## The strain along [001] under uniaxial stress at which CrAlFeSb (P2_1) reaches the wanted volume per atom

We looked for the strain along [001] under uniaxial stress that brings the volume per atom of CrAlFeSb (P2_1) to 15.131 Å³, with a tolerance of 0.010 Å³, using PET-OMat-S in UPET. Our choice was restricted to the settings we could actually run, which were -2, -1, 0, +1 and +2 %.

The first run, at 0 %, gives 15.062 Å³.

So far the value is too low. We know that stretching a crystal usually gives it more volume, so the next step was +1 %, which gave 15.129 Å³.

We stopped here, since this result is within the tolerance. In total the search took two runs.